The search covers 10 crystals that contain lead and looks for a density of states near the Fermi level of 0.54 states/eV per atom within 0.01 states/eV per atom. Each candidate is calculated in turn with optB86b-vdW in VASP 6.6.1. From earlier calculations, the candidates have the following values of volume per atom:

| candidate | structure | volume per atom (Å³) |
|---|---|---|
| Ge2SnPb | P-4m2 | 31.3 |
| VGe2Pb | P4/mmm | 23.9 |
| LaIr3Pb2 | P6/mmm | 21.3 |
| Ba2GePbO6 | P4/mmm | 14.4 |
| GePb | zinc blende | 33.0 |
| GaPb | R-3m | 25.9 |
| SiPb3 | R3m | 36.1 |
| Mn3GaCo3Pb | P4mm | 13.3 |
| PdPb2 | I4/mcm | 23.5 |
| Ge2SnPb2C | P3m1 | 25.4 |

Among crystals that contain lead, earlier results show that a larger volume per atom mostly goes with a lower density of states near the Fermi level. This guides the choice of candidates.

First, GePb is calculated. Its density of states near the Fermi level is 0.19 states/eV per atom. Next, with a smaller volume per atom: PdPb2 (23.5 Å³), giving 0.49 states/eV per atom. From a straight line through the last two runs, the target lies near a volume per atom of 21.9 Å³. LaIr3Pb2 (21.3 Å³) is nearest among the rest and gives 0.55 states/eV per atom. LaIr3Pb2 gives 0.55 states/eV per atom, which meets the target of 0.54 states/eV per atom. The search took three runs.